# Screening crystals of space group Pmm2 for a target minimum direct gap

Task: among 12 crystals of space group Pmm2, locate one whose minimum direct gap lies within 0.1 eV of 1.8 eV. Each candidate gets its own r2SCAN calculation in VASP. Earlier calculations give the volume per atom for each candidate, listed in the table below.

| candidate | volume per atom (Å³) |
|---|---|
| MgCdHg2Te4 | 35.00 |
| RbYSeO | 30.32 |
| Al4As3P | 22.24 |
| HfPbBi2O6 | 17.26 |
| NaZr2AlO6 | 13.29 |
| BaSrZr2O6 | 14.59 |
| Zr2SnPbO6 | 14.54 |
| RbYSO | 28.43 |
| Cd4Te3S | 32.53 |
| Ca2TiSnO6 | 12.52 |
| KScTi2O6 | 12.48 |
| Pb2TeS | 31.92 |

The choice follows a trend from earlier results: in crystals of space group Pmm2, the volume per atom and minimum direct gap mostly move in opposite directions, so a larger volume per atom points to a smaller minimum direct gap.

First candidate: Ca2TiSnO6. Its minimum direct gap comes out at 3.6 eV. That is too high, so we move to a crystal with a larger volume per atom: RbYSO, at 28.43 Å³. It gives 1.8 eV. That matches 1.8 eV, and the search ends with this crystal after two runs.